For 10 crystals of space group Imm2, the formation energy is computed candidate by candidate with PBE in VASP 6.6.1 until one reaches -0.937 eV/atom within 0.040 eV/atom. Earlier calculations give the mean nearest-neighbour distance of each candidate:

```
candidate    mean nearest-neighbour distance (Å)
Al3In2Sb4As                                2.687
Ge2Pb5C3                                   2.412
TiVO4                                      1.915
ReMoTe2S2                                  2.505
Al3PN2                                     1.985
ZnCdNiO3                                   2.020
CrWN2                                      2.071
Zn5Se2S3                                   2.395
ZrHfNb2WN5                                 2.193
CaZrSi2Sb2                                 2.759
```

For crystals of space group Imm2, a higher formation energy is mostly found together with a larger mean nearest-neighbour distance, according to earlier results. Candidates are chosen accordingly.

Initial candidate: Zn5Se2S3, with -0.496 eV/atom. Since the result is too high, the next candidate has a smaller mean nearest-neighbour distance. CrWN2, with 2.071 Å, gives -0.372 eV/atom. The result for CrWN2 moved away from the target, contrary to the rule of thumb, indicating that mean nearest-neighbour distance is not the only factor. The next candidate, TiVO4, has a smaller mean nearest-neighbour distance of 1.915 Å, chosen because the last result was too high. Its result is -2.682 eV/atom. Linear estimate: mean nearest-neighbour distance of about 2.033 Å. Among the remaining candidates, ZnCdNiO3 (2.020 Å) is nearest and yields -0.954 eV/atom. As this result lies within tolerance of the target value, this crystal is the one sought.